Target for this search: a density of 2.001 g/cm³ for Rb (bcc), within 0.900 g/cm³, set by choosing the share of Rb replaced by W. The runs are done with PET-OMAD-S in UPET. We can run the calculations at 0, 25, 50, 75 and 100 %, and at no other settings.

The first run, at 75 %, gives 14.905 g/cm³. The result lies above the target. To find out which way to move, a second run is made at 50 %, giving 8.998 g/cm³.

Using a straight line through the two latest results gives about 20 %, and the run at 25 %, the nearest setting, gives 4.607 g/cm³. The linear estimate through the last two points is about 10 %. At 0 %, the nearest setting available, the result is 1.679 g/cm³. That is close enough to 2.001 g/cm³, and the search stops after four runs.